The mean nearest-neighbour distance of Mg2Si (antifluorite) as a function of biaxial strain in the (001) plane, with a search for a target value

Using PBEsol in Quantum ESPRESSO 7.5, I searched for the biaxial strain in the (001) plane that gives Mg2Si (antifluorite) a mean nearest-neighbour distance of 2.7065 Å, within 0.0020 Å. Runs were possible only at -2.25, -1.5, -0.75 and 0 %, so the answer is limited to these settings.

The first run, at 0 %, gives 2.7384 Å. The value so far is too high. Since stretching a crystal usually moves its atoms apart, I moved to -1.5 %, which gave 2.7170 Å. From a straight line through the last two points, the target should lie at about -2.24 %. The closest setting I can use is -2.25 %, and it gives 2.7065 Å. This is within the tolerance, so I stopped after three runs.